# Which of the films with (11-20) faces has the wanted ionisation energy

We search 10 films with (11-20) faces for one whose ionisation energy equals 5.5 eV within 0.1 eV. Each candidate in turn gets a calculation with r2SCAN in the unnamed plane-wave code. We use crystal structures that PBEsol relaxed beforehand.

Earlier calculations provide the following values of the band gap for the candidates.

```
candidate          crystal structure              film  band gap (eV)
Al4SbP3(11-20)                   R3m             9.9 Å           0.56
SiGe2C(11-20)                   P3m1             8.8 Å           0.15
In2AsP(11-20)                    R3m             4.2 Å           1.92
ScAl2InN4(11-20)                P3m1             8.3 Å           1.77
SiGeSn2(11-20)                   R3m   8.5 Å, H-capped           0.96
AlGaIn2Sb4(11-20)               P3m1            11.2 Å           1.13
Zn3CdO4(11-20)                  P3m1             6.6 Å           1.48
Ge3Sn(11-20)                    P3m1  10.4 Å, H-capped           1.07
MgCdSeS(11-20)                  P3m1             8.3 Å           2.86
Si9C(11-20)                      R3m             3.7 Å           0.77
```

To choose among the candidates, the search uses what earlier results show for films with (11-20) faces, namely that a larger band gap mostly comes with a higher ionisation energy.

For AlGaIn2Sb4(11-20), the first candidate, the calculated ionisation energy is 4.9 eV. This is too low, so the next candidate has a larger band gap: In2AsP(11-20), with 1.92 eV. It gives 5.4 eV. The crystal thus fulfils the condition, and the search ends after two runs.